Finding the biaxial strain in the (100) plane that gives Si2GeSnO8 (Pm) a chosen band gap

At what biaxial strain in the (100) plane does the band gap of Si2GeSnO8 (Pm) reach 2.479 eV, within 0.020 eV? We answer this with calculations using PBEsol in VASP. Only the following settings are available for runs: -2.25, -1.5, -0.75 and 0 %.

We begin at 0 % and obtain 2.279 eV. An initial calculation at the limit of the range gave a value below the target. Only settings in one direction are therefore left, and -0.75 % follows with 2.378 eV. The linear estimate from the last two runs is about -1.52 %. The nearest setting we can use is -1.5 %, and it yields 2.481 eV. We have reached the target of 2.479 eV within the tolerance, which ends the search.